The aim is to find, among 11 crystals of space group P-4m2 that contain arsenic, a crystal with a mean nearest-neighbour distance of 2.597 Å, to within 0.020 Å. Each candidate is calculated in turn with PBEsol in VASP.

The mean atomic mass is already known for each candidate, as listed below.

\begin{tabular}{lr}
\hline
candidate & mean atomic mass (u) \\
\hline
GaIn5As6 & 91.11 \\
Mn3GaFe3As & 59.62 \\
Al2Ga2As3N & 54.02 \\
Al3CuAs2S2 & 44.81 \\
GaBAs2 & 57.59 \\
Ni3Pt3As2 & 113.90 \\
GaAsN2 & 43.16 \\
AlSbAs2 & 74.65 \\
AgBi3As2Te2 & 142.48 \\
Ca6As2Br3Cl3 & 52.60 \\
GaIn2As2P & 80.03 \\
\hline
\end{tabular}

Among crystals of space group P-4m2 that contain arsenic, a higher mean atomic mass has mostly gone with a larger mean nearest-neighbour distance in earlier results. This guides which candidate I try next.

The first candidate is GaIn2As2P, and its mean nearest-neighbour distance comes out as 2.515 Å. Below the target, so the next candidate should have a higher mean atomic mass. GaIn5As6, at 91.11 u, gives 2.597 Å. The result is close enough to 2.597 Å. I take this crystal as the answer.